Picking one crystal from crystals that contain niobium by its volume per atom

Among 15 crystals that contain niobium, one with a volume per atom of 13.9 Å³, within 0.3 Å³, is sought. Each candidate gets its own PET-OMat-S calculation in UPET 0.3.1. Candidates with their known mean atomic mass:

\begin{tabular}{lr}
\hline
candidate & mean atomic mass (u) \\
\hline
ZrTiNb2B8 (Cmmm) & 34.28 \\
Ta3NbP4 (C2) & 94.96 \\
TaNbCo4 (R-3m) & 84.93 \\
HfTiNbWN4 (P2/m) & 69.89 \\
YNbPd (I4mm) & 96.08 \\
Nb2Cu (P4/mmm) & 83.12 \\
NbSi4C5 (P3m1) & 26.53 \\
SrCaNbFeO6 (F-43m) & 37.24 \\
NbCr2Ga (Ama2) & 66.66 \\
NbPO5 (P4/nmm) & 29.12 \\
ZrNbCN (I4\_1md) & 52.54 \\
NbCrN2 (P3m1) & 43.23 \\
NbVSi2 (R-3m) & 50.00 \\
TiNbSi2 (Immm) & 49.24 \\
HfTi2Nb2C2N3 (Imm2) & 52.61 \\
\hline
\end{tabular}

For crystals that contain niobium, earlier calculations found a larger volume per atom mostly where the mean atomic mass is higher. The next candidate is picked on that basis.

1. A first calculation for NbCrN2 gives 12.0 Å³.
2. To raise the result, the next crystal has a higher mean atomic mass: ZrNbCN, at 52.54 u. Its calculation gives 11.9 Å³.
3. ZrNbCN breaks the rule of thumb: its result lies further from the target. The mean atomic mass does not settle everything, and the search continues. To raise the result, the next crystal has a higher mean atomic mass: NbCr2Ga, at 66.66 u. Its calculation gives 14.0 Å³.

This is the crystal sought, and the search ends.